We search for the biaxial strain in its plane that brings the band gap of Ge5Sn3Se4S4 (single layer) to 1.50 eV, within 0.02 eV, using HSE06 calculations in VASP. The crystal structures were relaxed beforehand with PBEsol. The available settings are limited to 0, +1, +2 and +3 %.

A first run at 0 % gives 1.01 eV. With the value of the first run too low at the extreme setting, the search can proceed in one direction only. It continues with +2 %, giving 1.34 eV. The last two runs, joined by a straight line, point to about +3.0 %. The nearest setting, +3 %, gives 1.49 eV. This is within tolerance of the target, 1.50 eV, and the search ends after three runs.